## Finding the share of Ga replaced by Al that gives GaN (zinc blende) a prescribed volume per atom

For GaN (zinc blende), the volume per atom depends on the share of Ga replaced by Al. The aim is to find the setting that gives 11.380 Å³ within a tolerance of 0.040 Å³, and PBEsol calculations in VASP are used for this. The settings at which a calculation may be performed are restricted to 0, 25, 50, 75 and 100 %.

First, the calculation is carried out at 50 %. The result is 10.915 Å³. As the result lies too low and one run gives no direction, a second calculation is carried out at 75 %. It yields 10.697 Å³. Since the previous step was in the wrong direction, 0 % is tried next. The result is 11.363 Å³. This value is accepted, as it lies within the tolerance of the target.